Among 10 point defects in crystals that contain vanadium we look for a crystal whose maximum gap near the Fermi level is 1.49 eV to within 0.09 eV. Each candidate is calculated separately with HSE06, using the unnamed code.

The table below gives the distance to the site's neighbours of every candidate, taken from earlier calculations.

```
candidate  crystal structure                      defect  mean distance to neighbours (Å)
Ba3V2O8                 R-3m                     12.5% P                            2.265
Mg2V2O7                 C2/m   F-doped, cell of 33 atoms                            1.954
Ca2VO3                  C2/m  Zr-doped, cell of 48 atoms                            2.286
Sr3V2O8                 R-3m   S-doped, cell of 52 atoms                            2.149
CaVO2                   C2/m  Ti-doped, cell of 32 atoms                            2.213
CaV2O5                  Pmmn   S-doped, cell of 32 atoms                            2.065
Mg2VO3                  Immm   N-doped, cell of 36 atoms                            2.084
MgVO3                   Cmcm   N-doped, cell of 40 atoms                            1.566
LuVO4               I4_1/amd   P-doped, cell of 36 atoms                            2.105
ScV2AgO7                  C2  Nb-doped, cell of 33 atoms                            1.839
```

For point defects in crystals that contain vanadium, earlier results suggest that a larger distance to the site's neighbours usually comes with a smaller maximum gap near the Fermi level, so the choice follows that trend. First, F-doped Mg2V2O7 is calculated, with a maximum gap near the Fermi level of 2.56 eV. The last value is too high. Choosing a larger distance to the site's neighbours leads to Ti-doped CaVO2, with a distance to the site's neighbours of 2.213 Å, which gives 1.85 eV. This is too high, so a crystal with a larger distance to the site's neighbours is taken next: Zr-doped Ca2VO3, with 2.286 Å. It gives 1.13 eV. A straight line through the last two results puts the target at a distance to the site's neighbours of about 2.250 Å. Of the remaining candidates, Ba3V2O8 with 12.5% P comes nearest (2.265 Å) and gives 1.43 eV. This crystal is the one sought, and the search ends.